## SnTe2 (single layer): finding the share of Te replaced by Se that gives the wanted band gap

The task: find the share of Te replaced by Se at which SnTe2 (single layer) has a band gap of 0.6 eV, within 0.1 eV. We use revPBE in GPAW for each run. The geometry of each crystal was relaxed earlier, using PBE. Keep the available settings in mind. They are 0, 50, 83.3 and 100 %, and nothing in between.

The first run, at 0 %, gives 0.0 eV. Since the first setting was at the end of the list and gave a value that is too low, the remaining settings all lie on one side. We take 83.3 %. The result is 0.6 eV. Good, that is within the tolerance. No more runs are needed.